The question here is simple: which biaxial strain in the (010) plane gives NiCu8Ag6Pt (Pm) a density of 10.151 g/cm³, to within 0.030 g/cm³? We answer it step by step with EAM calculations in LAMMPS. Runs are possible at -2.4, -1.2, 0, +1.2 and +2.4 %, and at no other settings in between or beyond these.

We begin at -2.4 %, which gives 10.543 g/cm³. With the value currently too high, we can use the fact that stretching a crystal usually lowers its density. This points us to 0 %, which gives 10.332 g/cm³. A linear estimate from the last two runs points to about +2.1 %. The nearest setting we can use is +2.4 %, and it gives 10.069 g/cm³. A straight line through the last two runs reaches the target at about +1.7 %. The nearest setting available is +1.2 %, which gives 10.204 g/cm³. The settings +1.2 % and +2.4 % are neighbours, and the target of 10.151 g/cm³ lies between their results, but neither result is within the tolerance. The closest is +1.2 %, with 10.204 g/cm³. A straight line between the two results would reach the target at about +1.7 %.